## Finding the biaxial strain in the (001) plane at which RbCuTe (P4/nmm) reaches a target mean nearest-neighbour distance

At which biaxial strain in the (001) plane does the mean nearest-neighbour distance of RbCuTe (P4/nmm) reach 3.0314 Å, within 0.0005 Å? Runs with PBE in VASP answer this. The available settings are -0.5, 0, +0.5 and +1 %. No other setting can be run.

Starting at 0 %, the result is 3.0269 Å. It is known that stretching a crystal usually moves its atoms apart. Because the current value is too low, the next run used +0.5 % and obtained 3.0301 Å. That moved toward the target without reaching it, so the search goes on to +1 %, which gives 3.0314 Å. That result is within the tolerance, and the search stops after three runs.